Target pressure for BaZrO3 (cubic perovskite), varying the biaxial strain in the plane normal to [001]

The question is at which biaxial strain in the plane normal to [001] the pressure of BaZrO3 (cubic perovskite) comes to -3.7 GPa, within 0.2 GPa. It is settled by PBE calculations run in the unnamed code. Calculations are available at +0.6, +1.2, +1.8, +2.4 and +3 % and at no other settings.

At +0.6 % the result is -1.3 GPa. Current result too high, and stretching a crystal lowers the pressure in it, so the search moves to +1.2 %. Result: -2.5 GPa.

Drawing a straight line through the last two results puts the target near +1.80 %. Next run at +1.8 %, the nearest available, gives -3.6 GPa. The search ends with this run, as the result lies within the tolerance.